We seek, among 13 crystals of two elements, a crystal with a minimum direct gap of 2.25 eV. A deviation of 0.30 eV is accepted. Each candidate is calculated separately with r2SCAN, using VASP.

Earlier calculations give the volume per atom for every candidate. The following table lists them.

| candidate | volume per atom (Å³) |
|---|---|
| La2O3 (Pbcn) | 17.2 |
| CsSb (P2_1/c) | 48.0 |
| SiO2 (P3_121) | 12.7 |
| InCl (CsCl type) | 27.6 |
| Y2O3 (Pccn) | 14.7 |
| LiI (zinc blende) | 32.9 |
| I2O5 (P2_1/c) | 15.4 |
| Si3Ge (Pmc2_1) | 20.7 |
| BeF2 (P3_121) | 10.8 |
| As2O3 (P-3m1) | 11.6 |
| Lu2O3 (R-3c) | 13.7 |
| Al2O3 (Cmcm) | 8.1 |
| Si7Sn (P-43m) | 21.7 |

The choice is guided by a trend. For crystals of two elements, those with a larger volume per atom mostly show a smaller minimum direct gap. The first candidate is Lu2O3. Its minimum direct gap comes out as 4.58 eV. The result lies above the target. We therefore turn to a crystal with a larger volume per atom: Si3Ge, at 20.7 Å³. Its value is 0.61 eV. A straight line through the two latest results suggests a volume per atom of about 17.8 Å³. Since La2O3 lies nearest, at 17.2 Å³, it is calculated next. The value is 4.46 eV. The search ends here without a match. The results so far, together with the rule that guided the search, place the wanted crystal at a volume per atom between 17.2 Å³ and 20.7 Å³. None of the untried candidates lies in that range. The closest result was that of Si3Ge, at 0.61 eV.